# Searching crystals that contain zirconium for a chosen band gap

Which of 10 crystals that contain zirconium has a band gap of 2.54 eV, within 0.10 eV? We calculate the band gap with r2SCAN in the unnamed plane-wave code, one candidate at a time. PBEsol supplies the relaxed structures on which these calculations rest. The mean atomic mass is known for all candidates. The table collects it.

| candidate | structure | mean atomic mass (u) |
|---|---|---|
| ZrHfTa2NbC5 | Imm2 | 78.5 |
| ZrSiGe2O8 | Cmm2 | 32.7 |
| Ca2ZrTiO6 | P4/mcc | 31.5 |
| ZrTaCN | P3m1 | 74.5 |
| BaSrZrHfO6 | P4_2/m | 59.1 |
| Ca4Zr3HfS12 | Pm | 49.9 |
| ZrTi2Pb3O9 | Cm | 63.5 |
| Sr2ZrTiO6 | P4/mcc | 41.0 |
| ZrHfV4Co4 | Cmmm | 70.9 |
| ZrAlCu2 | Heusler | 61.3 |

For crystals that contain zirconium, earlier results link a higher mean atomic mass to a smaller band gap in most cases. We let this steer the search.

1. Our first choice, Ca2ZrTiO6, yields 3.29 eV.
2. Too high. A higher mean atomic mass should help, so we try Sr2ZrTiO6 (41.0 u) and get 3.09 eV.
3. Linear estimate: a mean atomic mass of about 67.1 u. Among the remaining crystals, ZrTi2Pb3O9 (63.5 u) comes nearest, and its result is 2.47 eV.

So this is the crystal we want. The search takes three runs in total.